Which of these 10 crystals of space group R3m that contain nitrogen has a band gap of 1.214 eV? We accept anything within 0.100 eV and check candidates one by one with LDA calculations in CP2K.

Here is the mean nearest-neighbour distance for each candidate, known from earlier calculations:

```
candidate	mean nearest-neighbour distance (Å)
Al2In2BN5	1.8199
B5P3N2	1.7216
AlIn3Sb3N	2.3121
Ga7AsN6	1.9750
Sc3AlInN5	2.1797
AlGa2BN4	1.7641
BAsN2	1.6974
Ga5AsP3N	2.2281
ScInN2	2.0870
Sc2Al2GaN5	1.9297
```

Earlier results for crystals of space group R3m that contain nitrogen show that those with a larger mean nearest-neighbour distance mostly have a smaller band gap, and we use this to guide the choice.

1. First up is B5P3N2, with a band gap of 0.537 eV.
2. This is below the target. The next crystal is BAsN2, whose mean nearest-neighbour distance of 1.6974 Å is smaller. It gives 1.247 eV.

That settles it: this is the crystal we were looking for, found after two runs.